This section searches 13 crystals of space group R3 for one with a band gap of 3.277 eV within 0.200 eV. Each candidate's band gap is calculated in turn with r2SCAN, using GPAW. Note on method: the structures were relaxed with PBE ahead of, and independently of, the calculations reported here. For each candidate, the mean atomic mass is available in advance, as follows.

<table>
<tr><th>candidate</th><th>mean atomic mass (u)</th></tr>
<tr><td>LuSc2AlO6</td><td>38.79</td></tr>
<tr><td>LiTa2AgO6</td><td>57.27</td></tr>
<tr><td>Na2TaNbO6</td><td>41.58</td></tr>
<tr><td>Ru4SiGe3</td><td>81.28</td></tr>
<tr><td>MgHfZnSiO6</td><td>39.23</td></tr>
<tr><td>NiSbO3</td><td>45.69</td></tr>
<tr><td>AlBi3O6</td><td>74.99</td></tr>
<tr><td>Sc3InO6</td><td>34.57</td></tr>
<tr><td>Ca2ZrHfS6</td><td>54.22</td></tr>
<tr><td>Al4Ni3Pt</td><td>59.89</td></tr>
<tr><td>Zn2GePbO6</td><td>50.66</td></tr>
<tr><td>Mg2SiSnO6</td><td>29.14</td></tr>
<tr><td>KLiTa2O6</td><td>50.39</td></tr>
</table>

The choice is guided by earlier results for crystals of space group R3, in which a higher mean atomic mass usually accompanies a smaller band gap.

1. A first calculation, for Ca2ZrHfS6, returns 1.936 eV.
2. The value falls short of the target, so the next candidate should have a lower mean atomic mass. Na2TaNbO6, at 41.58 u, gives 3.140 eV.

This crystal is therefore the one being looked for.